Sought here is the strain along [100] under uniaxial stress that gives GaS (Pnnm) a volume per atom of 22.962 Å³ within 0.020 Å³. The values come from r2SCAN in the unnamed plane-wave code. At settings other than -1, 0, +1 and +2 %, no runs can be done.

Starting at 0 % yields 22.841 Å³.

It is known that stretching a crystal usually gives it more volume. With the current value too low, that points to +1 %, and the run there gives 22.949 Å³. This falls within the tolerance, so the search for 22.962 Å³ ends with two runs.